Target: band gap of 2.599 eV ± 0.100 eV among 9 crystals of space group P-6m2. Candidates are calculated one by one with LDA in CP2K. Geometry relaxation was done separately, with r2SCAN. Each candidate's mean atomic mass is known in advance, as follows:

| candidate | mean atomic mass (u) |
|---|---|
| RbCdCO3F | 39.6 |
| CsRbNi2Cl6 | 54.8 |
| Al5GaN6 | 24.1 |
| RbHgCO3F | 52.2 |
| ScZrAg6 | 97.9 |
| Ti6AlSiC4 | 32.5 |
| RbCaCO3F | 29.2 |
| RbZnCO3F | 32.8 |
| GaCu6Sn | 71.2 |

In earlier results for crystals of space group P-6m2, mean atomic mass and band gap mostly move in opposite directions: a higher mean atomic mass goes with a smaller band gap. The next candidate is chosen on that basis. First candidate: Ti6AlSiC4, band gap 0.000 eV. To bring the value up, Al5GaN6 is chosen for its lower mean atomic mass (24.1 u). Result: 2.630 eV. The result is close enough to 2.599 eV, and the search ends with this crystal.